**Biaxial strain in the (001) plane as a means of setting the mean nearest-neighbour distance of Ta4Ru2N3 (C2/m)**

This section determines the biaxial strain in the (001) plane at which Ta4Ru2N3 (C2/m) attains a mean nearest-neighbour distance of 2.105 Å, within 0.001 Å, using PBEsol calculations carried out in VASP. Calculations are available at -0.75, 0, +0.75 and +1.5 % and at no other settings.

The first run, at 0 %, gives 2.100 Å.

So far the result is too low. It is known that stretching a crystal usually moves its atoms apart, and this points the search toward +0.75 %. The value there is 2.105 Å.

This lies within the tolerance of the target, and the search ends after two runs.